# MgO (wurtzite): setting the volume per atom with the biaxial strain in the (10-10) plane

At what biaxial strain in the (10-10) plane does the volume per atom of MgO (wurtzite) come to 11.665 Å³, within 0.020 Å³? Calculations with r2SCAN+D3(BJ) in VASP answer this. The available settings are limited to -2, -1, 0, +1 and +2 %.

The first calculation is done at +2 %. It comes out at 11.768 Å³. Our current value is too high, and stretching a crystal usually gives it more volume. The search therefore moves to 0 %, which gives 11.555 Å³. Drawing a straight line through the last two results, we expect the target near +1.0 %. We take the closest available setting, +1 %, and get 11.661 Å³. The result falls within the tolerance, so the search is finished after three runs.